Exercise: which of 11 crystals that contain tellurium has a maximum zone-centre phonon frequency without LO shift of 151 cm⁻¹, within 10 cm⁻¹? The maximum zone-centre phonon frequency without LO shift is calculated one candidate at a time with PET-OMat-S in UPET.

For all candidates, the mean atomic mass is available beforehand:

| candidate | structure | mean atomic mass (u) |
|---|---|---|
| Sn3TeSeS | Imm2 | 99 |
| Zn5Hg3Te8 | P3m1 | 122 |
| Na2Mg2TeC | Pmm2 | 39 |
| NaLiCu2Te2 | P-3m1 | 69 |
| MgNiTe4 | P2_1/c | 99 |
| Cd4Te2SeS | C2/m | 102 |
| PdPtTe2 | P-3m1 | 139 |
| La2ZnP2Te | P-6m2 | 89 |
| ZnCd4Te4Se | R3m | 110 |
| Ga2Ge2Te5 | Cm | 103 |
| Al4TeSe2S | Cm | 53 |

Earlier results for crystals that contain tellurium show that those with a higher mean atomic mass mostly have a lower maximum zone-centre phonon frequency without LO shift. This guides the choice of the next candidate.

We begin with Cd4Te2SeS and obtain 170 cm⁻¹.

This result is too high. A crystal with a higher mean atomic mass is tried next. That is Ga2Ge2Te5, with a mean atomic mass of 103 u. It gives 184 cm⁻¹.

The rule of thumb fails for Ga2Ge2Te5: its result is further from the target. The mean atomic mass does not account for everything, so the search goes on. Since the value is too high, we move to a crystal with a higher mean atomic mass, namely ZnCd4Te4Se at 110 u. Its result is 179 cm⁻¹.

The result exceeds the target. We therefore choose Zn5Hg3Te8, whose mean atomic mass is higher (122 u), and obtain 179 cm⁻¹.

This result is too high. A crystal with a higher mean atomic mass is tried next. That is PdPtTe2, with a mean atomic mass of 139 u. It gives 153 cm⁻¹.

The condition is satisfied, and the search is complete after five runs.